The aim of this experiment is to find the biaxial strain in the (001) plane at which SiO2 (rutile) has a volume per atom of 7.971 Å³, with a tolerance of 0.020 Å³. The runs use BKS in LAMMPS. Calculations are available only at the following settings: -1.5, 0, +1.5 and +3 %.

We begin at 0 %, which yields 7.625 Å³. The value so far is too low. Since stretching a crystal usually gives it more volume, the next run moves to +3 %, which gives 7.964 Å³. That is within the tolerance, and no further run is needed.